The aim here is to find the strain along [010] under uniaxial stress for which GaAlP2 (Cm) has a band gap of 1.536 eV, within 0.010 eV, using PBE calculations in Quantum ESPRESSO. Runs are limited to -2.25, -1.5, -0.75 and 0 %, and no intermediate settings are available.

The initial calculation at 0 % yields 1.664 eV. At the extreme setting used first, the value was too high. Settings on one side are therefore the only ones left, and -0.75 % was tried next. It gave 1.601 eV. A straight line through the last two runs reaches the target at about -1.52 %. The nearest available setting is -1.5 %, which gives 1.537 eV. The deviation from the target is now within the tolerance. In all, three runs were made.

The table below gives the complete set of runs described here, in chronological order.

```
strain (%)  band gap (eV)
0                   1.664
-0.75               1.601
-1.5                1.537
```